# Screening crystals that contain lanthanum for their refractive index

Which of 10 crystals that contain lanthanum has a refractive index of 2.52, within 0.02? To find out, the refractive index is calculated with PBEsol in VASP 6.6.1 for one candidate at a time.

For each candidate, the minimum direct gap is already known from earlier calculations, and we list it below.

| candidate | structure | minimum direct gap (eV) |
|---|---|---|
| CsLaSe2 | R-3m | 2.318 |
| LaAlO3 | P-3m1 | 2.758 |
| CsLaS2 | R-3m | 2.495 |
| CaLa2S4 | I-42d | 2.034 |
| LaMg2TaO6 | R-3 | 4.314 |
| LaAlO3 | cubic perovskite | 3.525 |
| KLaZr2O6 | P4/mmm | 3.177 |
| LaGaO3 | R-3c | 3.829 |
| La2ScAlO6 | I4/m | 3.454 |
| LaH3O3 | P6_3 | 3.958 |

We know from earlier results that, within crystals that contain lanthanum, a larger minimum direct gap usually comes with a lower refractive index, and we let this guide the choice.

The search opens with LaH3O3, which gives 1.88.

We are below the target, so a crystal with a smaller minimum direct gap comes next. For CaLa2S4, with 2.034 eV, the value is 2.80.

The linear estimate from the last two results is a minimum direct gap of about 2.620 eV. Among the remaining crystals, CsLaS2, with 2.495 eV, is nearest, and its value is 2.23.

From a straight line through the two latest results, the target should be near a minimum direct gap of 2.260 eV. The nearest candidate left is CsLaSe2, at 2.318 eV, with a result of 2.34.

The outcome of this search is negative. Judging from the values already obtained and from the rule that guided the choice of candidates, the crystal sought would have a minimum direct gap somewhere between 2.034 eV and 2.318 eV. Among the candidates not yet tried, there is none in this range. The closest value we obtained was 2.34, for CsLaSe2.